Among 10 crystals that contain oxygen, the aim is one with an effective electron mass of 0.70 mₑ, give or take 0.04 mₑ. The effective electron mass is calculated with PBE in CP2K for one candidate after another. Earlier calculations already give the band gap of each candidate, as the table shows.

```
candidate      structure  band gap (eV)
GaCuSi2O6           C2/c          1.881
TaInO4              Cmmm          2.425
KBrO3                R3m          3.838
LaLuV2O8           I-4m2          2.892
ZrHf2SnO8             P1          3.380
Ca2TiGeO6         P4/mmm          1.809
Y2AlInO6              R3          3.295
Sr2ZrTiO6         P4/mbm          1.903
Li6AgBiO6           R-3m          0.553
Cd3WPb3Sb2O14       P321          2.319
```

A useful pattern holds for crystals that contain oxygen in earlier results: a larger band gap mostly comes with a larger effective electron mass.

To begin, ZrHf2SnO8 is calculated. Its effective electron mass is 1.44 mₑ. Above the target, then. Next in line is Ca2TiGeO6, chosen for its smaller band gap of 1.809 eV, and it gives 0.42 mₑ. By a linear estimate from the last two results, the target lies near a band gap of 2.240 eV. The closest remaining candidate is Cd3WPb3Sb2O14, at 2.319 eV, which yields 1.36 mₑ. Going by a straight line through the last two results, the target should sit at a band gap of about 1.961 eV. Next comes Sr2ZrTiO6 (1.903 eV), giving 0.68 mₑ. This is the crystal the search was looking for, found after four runs.